Tuning the minimum direct gap of Ga2In3As2P3 (R3m) through the pressure

For Ga2In3As2P3 (R3m), we search for the pressure that gives a minimum direct gap of 1.25 eV, within 0.01 eV, using B3LYP as implemented in the unnamed plane-wave code. Before these calculations, the crystal structures are relaxed with PBEsol. We compute this quantity only at 0, 1, 2, 3 and 4 GPa.

At 3 GPa, the calculation yields 1.32 eV. A second run at 4 GPa gives 1.38 eV. It is needed because the first value is too high and one run does not show which way to move. From a linear estimate, the target lies at about 1.8 GPa. The nearest setting we can use is 2 GPa, and it yields 1.25 eV. This result lies within the tolerance, and the search ends.